The task is to find, among 9 crystals that contain hafnium, one with a formation energy of −1.569 eV/atom, give or take 0.100 eV/atom. Each candidate is calculated in turn with PBE in Quantum ESPRESSO. The mean nearest-neighbour distance of every candidate is known from previous calculations. Here they are.

```
candidate	structure	mean nearest-neighbour distance (Å)
HfSiO4	I4_1/amd	1.722
Zr2Hf3	C2/m	3.141
HfTi2GeO8	P422	1.931
ZrHfSi2O8	I-4	1.746
HfTa2Nb2C5	R-3m	2.244
ZrHf2TiCu4Si8	I4mm	2.527
Sr3Hf2O7	I4/mmm	2.202
Hf3CN2	Cmcm	2.274
ZrHf2SnO8	Cm	2.068
```

Earlier results for crystals that contain hafnium show a pattern. Those with a larger mean nearest-neighbour distance mostly have a higher formation energy. That helps steer the search. The first calculation is for ZrHf2TiCu4Si8. It yields −0.468 eV/atom. The result is too high. The next pick is Sr3Hf2O7, with a smaller mean nearest-neighbour distance of 2.202 Å. It returns −3.244 eV/atom. Drawing a straight line through the last two results suggests a mean nearest-neighbour distance of about 2.398 Å. Next is Hf3CN2, which comes nearest with 2.274 Å. It returns −1.542 eV/atom. This crystal is the one the search was looking for.